The pressure at which the mean nearest-neighbour distance of Sn2TeSe2S (P3m1) reaches 2.7717 Å within 0.0020 Å is sought. It is determined by PBE+D3(BJ) calculations with the unnamed plane-wave code. Only 0, 2, 4 and 6 GPa are supported as settings for new runs.

The calculation at 6 GPa yields 2.7391 Å.

It is known that pressure usually brings the atoms closer together. With the current value too low, 2 GPa was therefore chosen next, and 2.7628 Å was obtained.

A linear estimate from the last two runs puts the target near 0.5 GPa. At 0 GPa, the closest setting available, 2.7731 Å is obtained.

The target of 2.7717 Å is thus met within the tolerance, and the search is concluded after three runs.